Picking out one of the crystals that contain titanium by its electron–phonon coupling constant

Target: an electron–phonon coupling constant of 0.349, within 0.020, among 13 crystals that contain titanium. Each candidate is calculated separately with PBEsol in the unnamed code.

For each candidate, the Drude plasma energy from earlier calculations is as follows.

| candidate | Drude plasma energy (eV) |
|---|---|
| TiTaSi3Ge (C2) | 4.2 |
| ZrTiSi4 (Amm2) | 2.9 |
| TiCu2Mo (Pmmm) | 6.2 |
| TiTaAlMo (P4mm) | 3.2 |
| TiZn3 (Cu3Au type) | 4.9 |
| TiGaRu2 (P4/mmm) | 5.0 |
| Hf2TiC3 (P-3m1) | 3.6 |
| TiVSi4 (F222) | 3.8 |
| ZrTi3N2 (Amm2) | 3.7 |
| TiNbSiGe (Cmm2) | 4.7 |
| TiW3 (P4/mmm) | 7.2 |
| ZrTiCN (R3m) | 6.1 |
| HfTiN2 (R-3m) | 7.3 |

Guide for the choice: in earlier results for crystals that contain titanium, those with a higher Drude plasma energy mostly also have a larger electron–phonon coupling constant. I started with TiCu2Mo, which gives an electron–phonon coupling constant of 0.834. The result is above the target, so the next candidate should have a lower Drude plasma energy. TiTaAlMo has 3.2 eV and comes out at 0.261. A linear estimate from the two most recent results suggests a Drude plasma energy of approximately 3.7 eV. The nearest remaining candidate is ZrTi3N2, with 3.7 eV, which yields 0.358. This crystal fits the target of 0.349. The search ends here.